## Selecting from films with (001) faces that contain bismuth a crystal with a chosen density of states near the Fermi level

Calculations with PBE in Quantum ESPRESSO are used to find which of 8 films with (001) faces that contain bismuth has a density of states near the Fermi level of 0.145 states/eV per atom, within 0.020 states/eV per atom. They are made for one candidate at a time.

Earlier calculations give the mean nearest-neighbour distance of every candidate. These values are collected in the following table.

```
candidate          crystal structure                     film  mean nearest-neighbour distance (Å)
LuBi(001)                  rock salt                   12.4 Å                                3.071
Ga3In3Bi4As2(001)                  –  15 Å, As at the surface                                2.932
In2Ni3Bi2(001)                  C2/m                   15.6 Å                                2.640
Fe2CuAuBi2(001)                    –   8 Å, Bi at the surface                                2.697
YBi(001)                   rock salt                   12.7 Å                                3.122
NiBi2(001)                      C2/m                   10.9 Å                                2.660
PdBi2(001)                      C2/m                   16.8 Å                                2.851
Ga3In3Bi4P2(001)                   –   15 Å, P at the surface                                2.894
```

Earlier results for films with (001) faces that contain bismuth show that those with a larger mean nearest-neighbour distance mostly have a lower density of states near the Fermi level. This guides the choice of the next candidate.

1. The first candidate is PdBi2(001), whose density of states near the Fermi level comes out as 0.507 states/eV per atom.
2. The result lies above the target. We therefore turn to a crystal with a larger mean nearest-neighbour distance, namely LuBi(001) (3.071 Å), and obtain 0.126 states/eV per atom.

This crystal is therefore the one we were looking for.